We seek a crystal among 13 crystals that contain oxygen with a density of 4.7 g/cm³, within 0.2 g/cm³. The density is computed for one candidate at a time. The calculations use PBEsol in VASP. We already know the mean atomic mass of every candidate. The table lists these values.

| candidate | structure | mean atomic mass (u) |
|---|---|---|
| InBiO3 | R-3 | 74.36 |
| Ba2Mn2Sb2O | P6_3/mmc | 92.01 |
| NaLi3C2O6 | C2/m | 13.65 |
| RuWO4 | P-42_1m | 58.15 |
| RbAlC2O6 | R-3 | 23.25 |
| NaScZr2O6 | I-42m | 34.64 |
| Bi2O3 | P-42_1c | 93.19 |
| FeAgPd2O4 | C2/m | 55.07 |
| CsClO3 | R3m | 43.27 |
| Li4YVO6 | C2 | 21.97 |
| Cs2AgAuO2 | Fmmm | 100.44 |
| Sr2NiSO6 | I4/m | 36.20 |
| BaZn3O4 | Cmmm | 49.68 |

Among crystals that contain oxygen, a higher mean atomic mass mostly goes with a higher density. Earlier results show this. We use it to pick the next candidate. Ba2Mn2Sb2O is calculated first. Its density is 5.8 g/cm³. This is too high. So a crystal with a lower mean atomic mass comes next. That is InBiO3, with a mean atomic mass of 74.36 u. It gives 8.6 g/cm³. The value for InBiO3 moved further from the target. The tendency with mean atomic mass does not hold here. The search proceeds. As the value is above the target, Li4YVO6 is tried next, having a lower mean atomic mass (21.97 u). It yields 3.9 g/cm³. A linear estimate asks for a mean atomic mass of about 30.89 u. Of the remaining crystals, NaScZr2O6 is nearest, with 34.64 u. This gives 4.6 g/cm³. This crystal meets the target of 4.7 g/cm³. The search stops here.